We sought the pressure at which the density of Zr2Sn2SeS7 (P3m1) reaches 4.49 g/cm³, within 0.01 g/cm³. The density was calculated with PBE+D3(BJ) in VASP 6.6.1. Only 0, 0.5, 1 and 2 GPa are available as settings for the runs.

The run at 0 GPa gives 4.41 g/cm³. It is known that pressure raises the density. The result so far was too low, so the next setting was 1 GPa. This gave 4.54 g/cm³. From a straight line through the last two results, the target lies at about 0.62 GPa. At 0.5 GPa, the closest setting, the value is 4.48 g/cm³. This is within the tolerance, and the search ends.

The table below lists all runs in the order in which they were made.

```
pressure (GPa)  density (g/cm³)
0                          4.41
1                          4.54
0.5                        4.48
```